# Finding the biaxial strain in the (0001) plane that gives HfMo5CN5 (P3m1) a desired density

We want to find the biaxial strain in the (0001) plane at which HfMo5CN5 (P3m1) has a density of 10.138 g/cm³, to within 0.020 g/cm³, using PBE calculations in VASP. Calculations are available only at the following settings: -2.25, -1.5, -0.75 and 0 %.

A first calculation at 0 % yields 9.805 g/cm³. With the result too low, we can rely on a simple physical fact: stretching a crystal usually lowers its density. The setting that this suggests next is −0.75 %, and it gives 9.914 g/cm³.

Following a straight line through the previous two results leads to about −2.29 %, so the next run is at −2.25 %. It gives 10.138 g/cm³. That is close enough to the target of 10.138 g/cm³, and the search stops.